## Looking for the right effective electron mass among crystals of space group R3m

Using vdW-DF-cx in SIESTA, we look for a crystal with an effective electron mass of 0.192 mₑ, within 0.010 mₑ, among 14 crystals of space group R3m. The candidates are calculated one by one. The following table shows the minimum direct gap for all candidates, known from earlier calculations.

\begin{tabular}{lr}
\hline
candidate & minimum direct gap (eV) \\
\hline
Al2AsP & 2.2 \\
Mg5Zn3Se7S & 1.7 \\
ScInN2 & 1.4 \\
AlInAs2 & 0.5 \\
MgBe3Te2S2 & 2.1 \\
InAlSb2 & 0.3 \\
Ca2Zn5O7 & 1.2 \\
Mg2PBr & 0.5 \\
Mg2Zn3Te4Se & 0.8 \\
MgZn4Se2S3 & 1.8 \\
MgZnSeS & 2.0 \\
ZnCdSeS & 1.2 \\
GaInSe2 & 0.3 \\
AlInPCl & 1.4 \\
\hline
\end{tabular}

To choose the next candidate, we use a trend seen in earlier results for crystals of space group R3m: those with a larger minimum direct gap mostly have a larger effective electron mass. First we calculate Al2AsP and obtain 0.324 mₑ. The result is above the target. We therefore pick a crystal with a smaller minimum direct gap, ScInN2 (1.4 eV), and get 0.199 mₑ. This lies within the tolerance of the target, so we have found our crystal.